Using r2SCAN in the unnamed code, I searched for the pressure at which Ba2SrO3 (Cmcm) has a mean nearest-neighbour distance of 2.6018 Å, within 0.0030 Å. The available runs are at 0, 1.5, 3, 4.5 and 6 GPa, and computing at any other setting was not possible.

Starting at 0 GPa, the result is 2.6287 Å. So far the result is too high, and pressure usually brings the atoms closer together. That points to 3 GPa, and running it gave 2.6002 Å. With that, the target is met within tolerance and no further runs are needed. By interpolation between the runs, the setting for exactly 2.6018 Å is near 2.83 GPa.